This section asks what pressure brings the lattice parameter a of MoB2 (P6/mmm) to 2.977 Å. A tolerance of 0.003 Å applies, and the calculations use PBE in Quantum ESPRESSO. Calculations are available only at 0, 5, 10, 15 and 20 GPa.

A first run at 0 GPa gives 3.027 Å. Because pressure usually shortens the lattice parameters, the search can respond to a value that is too high in a definite way. It continues with 10 GPa. That run gives 3.001 Å. Drawing a straight line through the two latest points places the target near 19.2 GPa. The run is made at 20 GPa, the nearest available setting, and gives 2.977 Å. This lies within the tolerance of the target, and the search ends.